Searching crystals of three elements for a wanted minimum direct gap

Among 16 crystals of three elements, I searched for one with a minimum direct gap of 3.72 eV, to within 0.20 eV, calculating candidates one by one with rSCAN in VASP.

Each candidate is listed with its mean atomic mass, known beforehand.

| candidate | structure | mean atomic mass (u) |
|---|---|---|
| ScHO2 | Pnma | 19.49 |
| NaScO2 | R-3m | 24.99 |
| In2AsP | R3m | 83.88 |
| Zr2TiO6 | P-3m1 | 36.26 |
| Mg3HgS4 | P-4m2 | 50.22 |
| TlSbTe2 | R-3m | 145.34 |
| CaSnS2 | R-3m | 55.73 |
| BAsO4 | I-4 | 24.95 |
| Cd4HgSe5 | I-4m2 | 104.51 |
| Hg4GeS6 | Cc | 97.03 |
| YScN2 | P4/mmm | 40.47 |
| Si3Ge5Sn2 | I-4m2 | 68.48 |
| ZrTiO4 | P-4m2 | 33.85 |
| AlInAs2 | R3m | 72.91 |
| ScNbO4 | P2/c | 33.64 |
| La5AlO9 | P3m1 | 57.70 |

In earlier results for crystals of three elements, the mean atomic mass and the minimum direct gap mostly move in opposite directions, with a higher mean atomic mass usually meaning a smaller minimum direct gap. This guides my choice.

I start with Cd4HgSe5, which gives 0.60 eV.

The value falls short, so the next candidate is CaSnS2, with the lower mean atomic mass of 55.73 u. I get 1.53 eV.

To bring the value up I go to a lower mean atomic mass: ScHO2 at 19.49 u gives 5.24 eV.

Drawing a straight line through the two most recent results, the target corresponds to a mean atomic mass of roughly 34.34 u. Of the candidates left, ZrTiO4 (33.85 u) is nearest, and its result is 2.79 eV.

The last two results define a straight line that reaches the target at a mean atomic mass of about 28.40 u. Of the candidates not yet calculated, NaScO2 (24.99 u) is closest, and its result is 5.21 eV.

Going by a straight line through the last two results, the target lies near a mean atomic mass of 30.45 u. The closest remaining candidate is ScNbO4, at 33.64 u, which gives 3.79 eV.

That matches the target of 3.72 eV, so the search ends here after six runs.